Which of 13 crystals that contain oxygen has a Debye temperature of 501 K, within 7 K? We calculate the Debye temperature for one candidate at a time, with CHGNet 0.3.0 in the chgnet package.

For each candidate, earlier calculations provide the volume per atom. The following table collects them.

| candidate | structure | volume per atom (Å³) |
|---|---|---|
| CdAl2O4 | spinel | 10.85 |
| HfTi2TaO8 | Cmmm | 11.61 |
| LiNbO3 | R-3 | 11.69 |
| BaCaHf2O6 | Pmm2 | 14.49 |
| MgZnTe2O8 | P2 | 11.52 |
| SnSO | P2_13 | 16.20 |
| Lu2O3 | R-3 | 14.44 |
| W3MoO12 | Cm | 14.51 |
| Sr3TeO6 | R-3 | 15.51 |
| Fe2RuBiO6 | R3 | 12.17 |
| SrRuO3 | cubic perovskite | 12.64 |
| K4ZrCO6 | Imm2 | 18.56 |
| Hf2AgSbO6 | R3 | 15.24 |

For crystals that contain oxygen, earlier results link volume per atom and Debye temperature. Where the volume per atom is larger, the Debye temperature is mostly lower. This helps us pick candidates.

1. We start with BaCaHf2O6. The result is 403 K.
2. Too low. We need a smaller volume per atom, so we take MgZnTe2O8 (11.52 Å³). It gives 421 K.
3. The result is too low. A crystal with a smaller volume per atom should help. We choose CdAl2O4, at 10.85 Å³, and get 496 K.

The result is close enough to 501 K, and the search stops here.